The question is at which biaxial strain in the (110) plane the Fermi velocity of CoPt3 (Cu3Au type) reaches 3.26 ×10⁵ m/s, within 0.01 ×10⁵ m/s. I answered it with vdW-DF-cx calculations in SIESTA 5.4.2. The choice is limited to -1, 0, +1 and +2 %, so any answer has to be one of those.

The run at 0 % is the starting point, and it yields 3.22 ×10⁵ m/s.

Too low, but a single run doesn't show the trend. A second run at +1 % gives 3.12 ×10⁵ m/s.

The change went the wrong way, so the next setting is -1 %, on the other side, giving 3.26 ×10⁵ m/s.

-1 % is the answer, with 3.26 ×10⁵ m/s, reached in three runs.